Here we have 12 crystals of space group C2, and we want the one whose volume per atom is 16.7 Å³, give or take 0.3 Å³. The volume per atom of each candidate gets calculated with PBE+U in VASP 6.6.1, one after the other. The table gives the mean atomic mass for all the candidates, known beforehand.

```
candidate,mean atomic mass (u)
Mg2Mn9ZnO16,30.87
Sr3Ta2FeO9,54.97
Na5Cr5Fe2O12,28.28
Cs3Fe2NiF9,49.34
Cs4CdCo3F12,52.44
LiV2InO7,30.51
CsRb2Co3F9,43.44
Li6TiFe5O12,23.36
SrEu3Si2Ge6,86.29
BaNiCuF7,39.26
NaFeAs2O7,30.97
YFe2O4,37.80
```

Because earlier results for crystals of space group C2 show a higher mean atomic mass mostly paired with a larger volume per atom, the mean atomic mass guides which candidate to try.

We start with LiV2InO7, whose volume per atom comes out as 13.9 Å³.

This undershoots. The search turns to CsRb2Co3F9, whose mean atomic mass is higher at 43.44 u. The result is 16.6 Å³.

This is the crystal that meets 16.7 Å³, and we stop.